Search over biaxial strain in the plane normal to [001] for a set energy above the undeformed crystal in CdCu2GeSe4 (I-42m)

For CdCu2GeSe4 (I-42m), the biaxial strain in the plane normal to [001] is varied until the energy above the undeformed crystal comes within 1 meV/atom of 5 meV/atom. All runs use PBEsol in the unnamed plane-wave code. Runs are available only at -3, -2.25, -1.5 and −0.75 %.

The search starts at −3 %. The result there is 10 meV/atom. The last result was too high. The choice of the next setting follows from the fact that the energy rises as the crystal is deformed further. That setting is −1.5 %. It yields 2 meV/atom. The results at −3 % and −1.5 % bracket the target. −2.25 % lies between them and is tried next. The result is 5 meV/atom. This is within the tolerance of the target. The search ends.